**Si3GeO8 (Pmmm): dependence of the lattice parameter b on pressure**

Calculations with rigid-ion Morse in LAMMPS were used to find the pressure that brings the lattice parameter b of Si3GeO8 (Pmmm) to 5.9881 Å within 0.0060 Å. The computed settings are restricted to 0, 5, 10 and 15 GPa.

The search starts at 0 GPa, with a result of 6.0699 Å. It is known that pressure usually shortens the lattice parameters. As the value so far is too high, the next run used 5 GPa and yielded 6.0285 Å. A straight line through the last two runs reaches the target at about 9.9 GPa. The nearest available setting is 10 GPa, which gives 5.9922 Å. The deviation from the target of 5.9881 Å is within the tolerance, and the search ends after three runs.